Which of 13 crystals that contain titanium has a mean nearest-neighbour distance of 2.12 Å, within 0.02 Å? The mean nearest-neighbour distance is calculated with LDA in Quantum ESPRESSO, one candidate at a time.

The table below lists the candidates with their mean atomic mass, which is already known.

| candidate | mean atomic mass (u) |
|---|---|
| TiNiSi4 (P4/mmm) | 36.5 |
| Zr2TiNbN4 (P-6m2) | 47.4 |
| Ti3Au (Pm-3n) | 85.1 |
| TiCu (P4/nmm) | 55.7 |
| TiMoN2 (P-6m2) | 43.0 |
| Ti2CN (R-3m) | 30.4 |
| TiNbCu4 (F-43m) | 65.8 |
| CaTiO3 (cubic perovskite) | 27.2 |
| TiH2 (I4/mmm) | 16.6 |
| TiSi (CsCl type) | 38.0 |
| Ti2Ag (I4/mmm) | 67.9 |
| Ti3VSi8 (Amm2) | 34.9 |
| TiTaRu2 (Heusler) | 107.7 |

Earlier calculations on crystals that contain titanium show that the mean nearest-neighbour distance mostly increases with the mean atomic mass. This rule, which we apply only to crystals that contain titanium, guides the choice.

1. Our first choice is CaTiO3, which gives 2.06 Å.
2. The value falls short, which points to a crystal with a higher mean atomic mass. For Ti3VSi8 (mean atomic mass 34.9 u) the calculation yields 2.45 Å.
3. Drawing a straight line through the last two points, we expect the target near a mean atomic mass of 28.4 u. The closest remaining candidate is Ti2CN, at 30.4 u, which yields 2.11 Å.

We have found the crystal we were looking for, which ends the search.